**The minimum direct gap of MgZn4O5 (I-4m2) as a function of pressure**

At which pressure does the minimum direct gap of MgZn4O5 (I-4m2) reach 1.54 eV, within 0.01 eV? I answer this question with calculations using SCAN in VASP. The crystal structures used here had previously been relaxed with r2SCAN. Calculations are available only at the following settings: 0, 2.5, 5 and 7.5 GPa.

At 0 GPa, the starting point, the result is 1.48 eV.

I began at one end of the range of settings, and the result there was too low. All remaining candidates lie on the opposite side, so the second run uses 2.5 GPa. It gives 1.51 eV.

The straight line through the previous two results meets the target near 5.0 GPa. I chose 5 GPa as the closest setting and obtained 1.54 eV.

This meets the target of 1.54 eV within the tolerance, which concludes the search.